### Finding the pressure that gives AlGaPN (P3m1) a wanted volume per atom

We want the volume per atom of AlGaPN (P3m1) to be 14.75 Å³, within 0.04 Å³, and vary the pressure to get there. The calculations use PBEsol in VASP. The calculations are limited to 0, 1.5, 3 and 6 GPa, and no other settings are possible.

The first run, at 0 GPa, gives 15.51 Å³. The value so far is too high. Since pressure lowers the volume per atom, the next setting should lie on the side that corrects this, so the next run uses 3 GPa. It gives 15.11 Å³. The linear estimate from the last two runs is about 5.7 GPa. The nearest setting that can be used is 6 GPa. It gives 14.76 Å³. This is within the tolerance, so the search stops here.

The following table sets out each of these runs in the order in which it was made.

<table>
<tr><th>pressure (GPa)</th><th>volume per atom (Å³)</th></tr>
<tr><td>0</td><td>15.51</td></tr>
<tr><td>3</td><td>15.11</td></tr>
<tr><td>6</td><td>14.76</td></tr>
</table>